# The strain along [111] under uniaxial stress at which Na2O (antifluorite) attains a given volume per atom

At what strain along [111] under uniaxial stress does the volume per atom of Na2O (antifluorite) come to 14.603 Å³, within 0.020 Å³? This is settled by calculations with PBE in CP2K. No settings other than -2.4, -1.2, 0, +1.2 and +2.4 % were accessible to the calculations.

Starting at 0 %, the result is 14.784 Å³.

The result is too high, and because stretching a crystal usually gives it more volume, the search moves to -2.4 %, where the value is 14.616 Å³. With this value inside the tolerance, no further runs are needed.